The aim of this numerical experiment is to find the strain along [001] under uniaxial stress at which the density of CsAu (CsCl type) reaches 6.740 g/cm³, within 0.008 g/cm³, using PBE+D4 calculations in CP2K 2026.2. Within the present set of calculations, the setting can take only the values -2.4, -1.2, 0, +1.2 and +2.4 %, and values in between are not accessible.

At +1.2 %, the starting point of the search, the result is 6.783 g/cm³. As the current result is too high and stretching a crystal usually lowers its density, the search continues on the side this indicates, with +2.4 %. That run gives 6.746 g/cm³. The target of 6.740 g/cm³ is thus met within the tolerance, which concludes the search.